Search for the pressure that yields a specified volume per atom in GeC (R-3m)

The aim is to identify the pressure for which the volume per atom of GeC (R-3m) equals 13.76 Å³ to within 0.08 Å³. This is addressed by calculations with CP2K 2026.2 at the LDA level. Runs can be carried out at 0, 1.5, 3, 4.5 and 6 GPa and at no other settings.

The initial run is performed at 0 GPa and gives 15.26 Å³. The last value was found to be too high. This points to the side of 3 GPa, because pressure lowers the volume per atom, and a value of 13.97 Å³ was obtained with that setting. Although the last step was in the correct direction, it was too small. A run at 4.5 GPa, further along, yields 13.57 Å³. The search was ended without a match. Although 13.76 Å³ lies between the results of 3 GPa and 4.5 GPa, adjacent in the set of available settings, both deviate by more than the tolerance. The nearest value, 13.57 Å³, was obtained with 4.5 GPa, and interpolation places the target at about 3.8 GPa.